A target volume per atom among crystals with the rock-salt structure

There are 8 candidates, all crystals with the rock-salt structure. The goal is a volume per atom of 12.44 Å³, with a tolerance of 0.80 Å³. Calculations use RPBE+D4 in the unnamed plane-wave code, one crystal at a time. Below, each candidate appears with its known mean atomic mass.

| candidate | mean atomic mass (u) |
|---|---|
| MgO | 20 |
| PbTe | 167 |
| MnSe | 67 |
| YSb | 105 |
| CdO | 64 |
| WC | 98 |
| SnSe | 99 |
| CoO | 37 |

Among crystals with the rock-salt structure, a higher mean atomic mass mostly goes with a larger volume per atom. Earlier results show this. The choice of candidate follows it. The search starts with MnSe. The result is 18.41 Å³. The value lies above the target. A candidate with a lower mean atomic mass is needed. MgO, at 20 u, gives 9.47 Å³. Linear estimate for the mean atomic mass: about 36 u. Nearest remaining candidate: CoO, at 37 u. Result: 9.53 Å³. The value lies below the target. A candidate with a higher mean atomic mass is needed. CdO, at 64 u, gives 13.29 Å³. The search ends without a match. Based on the results so far and the rule that guided the search, the wanted crystal should have a mean atomic mass between 37 u and 64 u. No untried candidate falls in that range. The closest result was that of CdO, at 13.29 Å³.